A search among crystals of space group I-42d for a given elastic constant C13

The question is which of 12 crystals of space group I-42d has an elastic constant C13 of 21.69 GPa, within 5.00 GPa. The elastic constant C13 is calculated with PET-OMat-S in UPET, one candidate at a time. Earlier calculations give the volume per atom of each candidate, as listed in the table below.

| candidate | volume per atom (Å³) |
|---|---|
| BeSiAs2 | 19.4 |
| LiAlS2 | 20.1 |
| LiInS2 | 23.3 |
| MgSiP2 | 21.2 |
| Si2PbN4 | 12.1 |
| CdSnAs2 | 29.6 |
| LiAlTe2 | 30.7 |
| ScInN2 | 15.4 |
| LiInSe2 | 27.1 |
| MgZnSe2 | 25.3 |
| LiGaS2 | 20.5 |
| AgPN2 | 11.3 |

The choice is guided by earlier results for crystals of space group I-42d, in which the elastic constant C13 is mostly lower where the volume per atom is larger. The search starts with CdSnAs2, which gives 35.17 GPa. Since the result is too high, LiAlTe2 is taken next, with its larger volume per atom of 30.7 Å³. It gives 23.96 GPa. This is the crystal in question, and no further candidates need be examined.